**The shear strain between [001] and [010] at which Al2Ga3Sb3As2 (Imm2) reaches a target band gap**

We look for the shear strain between [001] and [010] at which the band gap of Al2Ga3Sb3As2 (Imm2) reaches 0.802 eV within 0.030 eV, and answer this with HSE06@PBE calculations in GPAW 26.7.0. Before these calculations, the crystal structures are relaxed with PBEsol. Only the settings 0, +1.8, +3.6 and +5.4 % are open to calculation.

We start at 0 % and obtain 0.999 eV. A first result above the target at the outermost setting leaves only one direction open. The search therefore turns to +1.8 % and finds 0.988 eV. The last step goes the right way but not far enough, so we continue to +3.6 % and obtain 0.887 eV. A straight line through the two latest results crosses the target near +5.1 %. We therefore calculate at +5.4 %, the nearest setting, and get 0.753 eV. Since +3.6 % and +5.4 % are adjacent settings whose results lie on either side of 0.802 eV, and neither lies within the tolerance, the search stops here. It reports +5.4 % as the closest, with 0.753 eV, and estimates from a straight line that the target corresponds to about +4.7 %.